The goal is to find the pressure at which the Fermi velocity for AlNi3 (Fm-3m) comes to 3.17 ×10⁵ m/s, within 0.01 ×10⁵ m/s. I ran LAK calculations in VASP at several settings. Keep in mind that runs are only possible at 0, 3, 6 and 12 GPa, so the answer has to be one of those settings.

At 0 GPa, the first calculation comes out at 3.00 ×10⁵ m/s. Since the first run used an extreme setting and its value was too low, the search can only move one way from there. The next run, with 6 GPa, gave 3.08 ×10⁵ m/s. A straight-line fit to the last two runs points to about 12.7 GPa. The nearest setting is 12 GPa, with a result of 3.17 ×10⁵ m/s. Good enough, as it's inside the tolerance, and the search ends there.

Here are all the runs described above, in the order I ran them:

```
pressure (GPa)  mean Fermi velocity (×10⁵ m/s)
0                                         3.00
6                                         3.08
12                                        3.17
```